# Locating a wanted ionisation energy among films that contain zinc

Here the question is which of 11 films that contain zinc reaches an ionisation energy of 5.008 eV, within 0.030 eV. We answer it by calculating one candidate after another with PBEsol in VASP. Previous calculations fix the band gap of every candidate. The table below gathers these results.

| candidate | crystal structure | film | band gap (eV) |
|---|---|---|---|
| Mg5ZnO6(100) | C2/m | 6.3 Å | 3.0 |
| ZnP2(001) | P4_32_12 | 13.8 Å | 1.4 |
| Zn4Se3S(11-20) | R3m | 3.9 Å | 2.5 |
| Zn2CdSe3(10-10) | P6_3mc | 7.1 Å | 1.5 |
| MgZn2P2(11-20) | – | 8 Å, Zn at the surface | 0.9 |
| Mg3ZnS4(11-20) | R-3m | 9.1 Å | 1.3 |
| Mg2Zn3Se2S3(11-20) | R3m | 7.9 Å | 2.6 |
| ZnHg4Te4Se(11-20) | R3m | 4.5 Å | 1.4 |
| Mg3Zn2CdTe6(10-10) | P31m | 6.7 Å | 2.3 |
| ZnO(100) | P4_2/mnm | 5.5 Å | 1.4 |
| ZnSiCS(11-20) | R3m | 9.9 Å | 1.0 |

The search draws on a trend among films that contain zinc: in earlier results, those with a larger band gap mostly show a higher ionisation energy.

The first candidate is ZnO(100), and its ionisation energy is 5.452 eV. Since the value is too high, the search moves to MgZn2P2(11-20), whose band gap is smaller at 0.9 eV. Its result is 4.636 eV. The linear estimate from the two latest results points to a band gap near 1.1 eV. The closest remaining candidate is ZnSiCS(11-20), at 1.0 eV, which yields 5.007 eV. With 5.007 eV, ZnSiCS(11-20) meets the target after three runs.